We want to find the share of As replaced by P at which InAs (zinc blende) has a longitudinal speed of sound of 4.387 km/s, allowing a tolerance of 0.060 km/s. The calculations use GFN1-xTB in tblite. We were able to run the calculations at 0, 25, 50, 75 and 100 %, and at no other settings.

The initial setting is 50 %, and it gives 4.076 km/s. The value is below the target. Since one run alone does not indicate the direction, we try 100 %, which gives 4.734 km/s.

Based on a linear estimate through the last two runs, the target should lie at about 74 %. At 75 %, the nearest available setting, the result is 4.385 km/s. This lies within the tolerance, which completes the search.